Exercise: choosing from crystals that contain fluorine by volume per atom

The exercise asked which of 9 crystals that contain fluorine had a volume per atom of 17.7 Å³, within 0.2 Å³. The volume per atom was calculated with PBE+U in VASP 6.6.1, one candidate at a time.

For every candidate, the mean atomic mass had been known beforehand. The table below gave it.

| candidate | mean atomic mass (u) |
|---|---|
| CsMgMnF6 (Imma) | 36.2 |
| Tl3NiF6 (Fm-3m) | 78.6 |
| LiCoCu2F7 (C2/c) | 29.6 |
| Li6VCuF12 (R-3) | 19.2 |
| V4Cd2O9F2 (Cm) | 35.9 |
| K2MnNiF8 (P2_1/c) | 28.7 |
| Cs2VFeF8 (P2/c) | 43.7 |
| CdFeF5 (P2_1/c) | 37.6 |
| CsCoPtF6 (Imma) | 55.7 |

For crystals that contain fluorine, earlier results indicated that a higher mean atomic mass mostly went with a larger volume per atom. We used this to choose among the candidates.

1. Starting with CdFeF5, we found a volume per atom of 14.6 Å³.
2. Since the value was below the target, the search moved to a higher mean atomic mass with CsCoPtF6, at 55.7 u, which gave 17.6 Å³.

The result was within the tolerance of the target, which identified this crystal as the one sought.